From a set of 9 point defects in crystals that contain cerium, a crystal with a change in volume per atom of -1.5 % (tolerance 0.1 %) is sought. The calculations are carried out with PBEsol in the unnamed code, for one candidate at a time.

Earlier calculations provide the distance to the site's neighbours for every candidate, as given in the following table.

```
candidate	crystal structure	defect	mean distance to neighbours (Å)
CePd2Si2	I4/mmm	Al-doped, −1.6% biaxial strain in the (001) plane, cell of 25 atoms	2.466
CeRu2Si2	I4/mmm	10% Ni	2.423
CeAs	rock salt	6.25% Zr	2.828
CeCo2Si2	I4/mmm	Ba-doped, cell of 25 atoms	3.131
Ce2ZrS6	P-3m1	La-doped, cell of 36 atoms	2.906
CeMgPd	P-62m	Cu-doped, cell of 27 atoms	2.977
Ce2YO3	P-3m1	Gd-doped, cell of 24 atoms	2.389
RbCeSeO	Pmm2	25% As, +1.2% biaxial strain in the (001) plane	2.834
CeCu2SiGe	I4mm	25% Ni	2.342
```

For point defects in crystals that contain cerium, previous results show a tendency for the change in volume per atom to be larger where the distance to the site's neighbours is larger. This is used to guide the search.

The first candidate is Gd-doped Ce2YO3, whose change in volume per atom comes out as 0.4 %. Too high, so CeCu2SiGe with 25% Ni is tried next, with a smaller distance to the site's neighbours of 2.342 Å. Its result is -1.5 %. The deviation from the target is within the tolerance, which identifies this crystal as the one sought.